Adjusting biaxial strain in the (001) plane to reach a chosen birefringence in HfGeO4 (I4_1/a)

The birefringence of HfGeO4 (I4_1/a) should come to -0.083 (tolerance 0.002). The biaxial strain in the (001) plane is varied, and each setting is calculated with PBEsol in the unnamed plane-wave code. Calculations are limited to -1.2, 0, +1.2 and +2.4 %.

Starting at +1.2 %, the calculation gives -0.075. Too high so far, and one run does not show which way to go. A second run at 0 % gives -0.065. Straight-line estimate: +2.2 %. The run at +2.4 %, nearest to it, yields -0.083. Target reached, and the search ends after three runs.